For RbMnF3 (cubic perovskite), the strain normal to the plane should come to -0.56 %, within 0.10 %. Calculations with AM05 in SIESTA determine the biaxial strain in the (001) plane needed. Calculations are available only at the following settings: -2, -1, +1 and +2 %.

The first run, at -1 %, gives 0.64 %. So far the result is too high. It is known that a crystal that is stretched in a plane usually gets thinner across it. The search therefore continues with +1 % and obtains -0.60 %. The search is complete, since the result now meets the target of -0.56 % within the tolerance. It used two runs. An interpolation between the runs gives about +0.94 % for exactly -0.56 %.